Reaching a chosen strain normal to the plane in Al2SbAs (P-4m2) by adjusting the biaxial strain in the (001) plane

We determine the biaxial strain in the (001) plane at which the strain normal to the plane of Al2SbAs (P-4m2) reaches −1.51 % within 0.20 %, using rSCAN calculations in VASP 6.6.1. We considered exclusively the values -2, -1, +1 and +2 %.

At −2 %, the initial calculation yields 1.84 %. Because a crystal that is stretched in a plane usually gets thinner across it, a result that is too high points to +1 % as the next setting. This run gives −0.94 %. From a straight line through the two latest results, the target lies near +1.6 %. We use +2 %, the closest setting, and obtain −1.90 %. Although the target of −1.51 % falls between the results for +1 % and +2 %, neither neighbouring setting is within the tolerance. The nearest result, −1.90 %, comes from +2 %. Interpolating linearly gives an estimate of about +1.6 %.